The task was to find which of 11 crystals of space group I-42m that contain sulfur had an effective hole mass of 1.26 mₑ, within 0.06 mₑ. The effective hole mass was calculated with PBEsol in the unnamed code for one candidate at a time.

For each candidate, the band gap was available from previous calculations. These values are listed here.

```
candidate	band gap (eV)
ZnCu2GeS4	0.40
SrLi2SnS4	2.40
ScGaCu2S4	1.05
Ca2AlAgS4	1.94
BaNa2SiS4	2.84
Mg2GaAuS4	1.40
GaCu2BS4	0.67
GaCd2AgS4	0.89
MgCu2SiS4	1.64
Zn2GaCuS4	1.28
Al2CuAgS4	1.27
```

Previous results for crystals of space group I-42m that contain sulfur pointed to a larger effective hole mass in those with a larger band gap, and this served as the guide for the search.

The calculation for the first candidate, ZnCu2GeS4, gave 0.25 mₑ. The result was below the target, and we moved to a larger band gap with MgCu2SiS4 (1.64 eV), which gave 0.62 mₑ. The value fell short of the target, so the search turned to a crystal with a larger band gap, SrLi2SnS4 at 2.40 eV. The result was 0.78 mₑ. Since the value was too low, the next candidate had a larger band gap. This was BaNa2SiS4, with a band gap of 2.84 eV, and it gave 1.23 mₑ. At 1.23 mₑ, the result for BaNa2SiS4 met the target of 1.26 mₑ, and the search was complete after four runs.